The search varies the share of N replaced by O until the lattice parameter a of HfTi3N4 (Cmmm) matches 6.107 Å within 0.001 Å, using r2SCAN in VASP. Runs are possible at 0, 6.25, 12.5 and 25 % only.

The initial setting is 0 %, and the result is 6.097 Å.

The opening run takes the outermost setting and falls short of the target. No setting lies further out, so the next candidate is 6.25 %. It gives 6.107 Å. The value falls within the tolerance of the target, which ends the search.